Selecting among films that contain bismuth by ionisation energy

Among 11 films that contain bismuth, one with an ionisation energy of 4.5 eV, within 0.1 eV, is wanted. Calculations with PBEsol in VASP 6.6.1 treat one candidate at a time.

For each candidate, the band gap is already known from previous calculations. The table below shows these values.

| candidate | crystal structure | film | band gap (eV) |
|---|---|---|---|
| BiAsO4(001) | I4_1/a | 5.8 Å | 2.7 |
| In5BiSb4(100) | Imm2 | 9.3 Å | 0.6 |
| Bi2Sb2Te3Se3(010) | C2/m | 6.3 Å | 0.2 |
| Bi2SeO2(100) | I4/mmm | 3.9 Å | 1.5 |
| Ba2TaBiO6(010) | C2/m | 12.1 Å | 2.5 |
| BiSbTe4(010) | C2/m | 4.6 Å | 0.4 |
| Al2BiAs(11-20) | R3m | 8.5 Å | 0.6 |
| NaBiSe2(11-20) | R3m | 9.8 Å | 1.3 |
| Al3InBi3As(010) | Cm | 11.1 Å | 0.3 |
| AlBiO3(11-20) | R-3 | 10.1 Å | 2.5 |
| Bi3SbTe3Se3(010) | Cm | 8.5 Å | 0.7 |

In earlier results for films that contain bismuth, the band gap and the ionisation energy mostly rise together, so a larger band gap points to a higher ionisation energy. This rule informs the choice.

1. A first calculation for Bi3SbTe3Se3(010) gives an ionisation energy of 4.8 eV.
2. The next candidate, Al3InBi3As(010), has a smaller band gap of 0.3 eV, since the last result was too high. It gives 4.5 eV.

The tolerance is satisfied. The search ends with this crystal.